### Search over strain along [010] under uniaxial stress for a target refractive index of BaTiO3 (Amm2)

At which strain along [010] under uniaxial stress does the refractive index of BaTiO3 (Amm2) reach 2.396, within 0.004? PBEsol calculations in VASP are used to find out. The accessible settings are limited to -1.5, 0, +1.5 and +3 %.

The search begins at 0 %, with a result of 2.455. With the value too high and only one point so far, the next calculation is placed at +3 %, which yields 2.395. With the result this close to 2.396, within the tolerance, no further runs are needed. The search took two runs. The interpolated setting for exactly 2.396 is about +2.95 %.